Which of 12 crystals that contain silver has a phonon-limited resistivity at 300 K of 12.4 μΩ cm, within 0.7 μΩ cm? Candidates are calculated one at a time, using PBEsol in the unnamed plane-wave code. The Drude plasma energy of every candidate is known from earlier calculations. It is listed below.

| candidate | structure | Drude plasma energy (eV) |
|---|---|---|
| Al3NiAg | P3m1 | 5.49 |
| InAgAuSn | P3m1 | 7.04 |
| LiAg | CsCl type | 7.68 |
| AgPtW2 | Pmm2 | 4.50 |
| InAg5 | R32 | 7.40 |
| CdAg2Au | P-3m1 | 7.84 |
| AlAgPtRu | F-43m | 4.87 |
| GaCuAg | P3m1 | 8.42 |
| CuAgSn | R-3m | 6.47 |
| AgRh | P3m1 | 5.55 |
| CuAg3 | I4/mmm | 8.93 |
| AgAu2Sn | P4/mmm | 6.97 |

The choice is guided by earlier results for crystals that contain silver. There, a higher Drude plasma energy usually means a lower phonon-limited resistivity at 300 K.

1. First up: GaCuAg, with a calculated phonon-limited resistivity at 300 K of 8.6 μΩ cm.
2. The result falls short of the target. So the search moves to a lower Drude plasma energy, picking InAg5 (7.40 eV). The result is 4.7 μΩ cm.
3. The result for InAg5 moved away from the target. This goes against the rule of thumb. The Drude plasma energy alone does not decide the outcome. Since the value is too low, we choose AgRh, whose Drude plasma energy is lower at 5.55 eV. Its result is 12.8 μΩ cm.

This is the crystal sought. The search ends after three runs.